Using UPET 0.3.1 with PET-OMat-S, the substitution energy was computed candidate by candidate to find which of 10 point defects in crystals that contain antimony comes to 1.2 eV within 0.1 eV.

For reference, the table below lists the distance to the site's neighbours of all candidates, taken from earlier calculations.

```
candidate     crystal structure                                                                defect  mean distance to neighbours (Å)
Al3SbAsP                   P3m1  Si-doped, +2.4% biaxial strain in the (0001) plane, cell of 24 atoms                             2.45
NaZnSb                   P4/nmm                                            Ag-doped, cell of 24 atoms                             2.88
Al6InSb7                    R3m                                            Hg-doped, cell of 56 atoms                             2.79
In2SbAs                     R3m                                            Si-doped, cell of 28 atoms                             2.60
ScNiSb             half-Heusler                                            Ir-doped, cell of 24 atoms                             2.69
Sb                         R-3m                                            Au-doped, cell of 32 atoms                             3.01
Al5Ga2Sb2As5                R3m                                            Sn-doped, cell of 42 atoms                             2.75
Zr2InPd2Sb                I-42d                                            Ir-doped, cell of 24 atoms                             2.75
SbO2                       C2/c                                            Ge-doped, cell of 36 atoms                             1.99
AlInSbP                    Pmm2                                            Ge-doped, cell of 32 atoms                             2.57
```

Since, for point defects in crystals that contain antimony, a larger distance to the site's neighbours has mostly been found together with a lower substitution energy, this trend served as a guide for the choice. First in line is Si-doped Al3SbAsP, yielding 0.8 eV. Since the value is below the target, the next choice is Ge-doped SbO2, whose distance to the site's neighbours is smaller at 1.99 Å. The result is 1.1 eV. The search thus ends with this crystal, which meets the target within the tolerance.